At what share of Ge replaced by C does SiGe (zinc blende) reach a maximum zone-centre vibration frequency of 789.16 cm⁻¹, within 20.00 cm⁻¹? Calculations with PBE in VASP 6.6.1 can answer that, as follows. Runs can be set up at 0, 25, 50, 75 and 100 %, but not at any setting other than these.

Starting at 50 %, the calculation gives 603.61 cm⁻¹. The result falls short of the target, but one point gives no direction. A run at 0 % gives 398.48 cm⁻¹. A straight line through the last two runs reaches the target at about 95 %. The nearest available setting is 100 %, which gives 802.62 cm⁻¹. That counts as a match for the target, and the search is finished after three runs.